Goal: find the pressure at which the mean nearest-neighbour distance of InNiAg2 (P3m1) reaches 2.6371 Å, within 0.0020 Å. We run PBEsol calculations in VASP. The only settings we can calculate are 0, 2, 4, 6 and 8 GPa.

First run at 0 GPa: 2.6732 Å. We know that pressure usually brings the atoms closer together. With the value too high, the next setting is 4 GPa, and it returns 2.6537 Å. From the last two runs a straight line gives roughly 7.4 GPa. We take 8 GPa as the nearest setting. Result: 2.6359 Å. That lies close enough to 2.6371 Å, and the search ends after three runs.